## A crystal with the target effective hole mass among crystals that contain germanium

To find which of 10 crystals that contain germanium has an effective hole mass of 0.528 mₑ within 0.090 mₑ, I calculated the candidates one by one with PBE in SIESTA. The crystal structures had been relaxed with LDA before these calculations. For reference, the candidates and their band gap, known from earlier calculations, are:

```
candidate   structure  band gap (eV)
HfSi4GeN8          Pm           2.90
ZrHfSiGeO8        P-1           1.46
TiGe3C4          P3m1           1.05
Si2GeN4        P2_1/m           3.86
YNbSiGeO8       I-4m2           2.96
Ge2SnTe2Se       P3m1           0.32
LaNbSiGeO8      I-4m2           2.57
NbAlSiGeO8      I-4m2           3.36
HfSiGePbO8        P-1           1.29
LuNbSiGeO8      I-4m2           3.04
```

For crystals that contain germanium, earlier calculations show that the effective hole mass mostly rises with the band gap: a larger band gap usually comes with a larger effective hole mass. This guided my choice.

For the first candidate, ZrHfSiGeO8, the calculation gives 1.713 mₑ. Because this is too high, I picked TiGe3C4 next, with a smaller band gap (1.05 eV). The calculation yields 0.545 mₑ. This crystal is therefore the one I was looking for.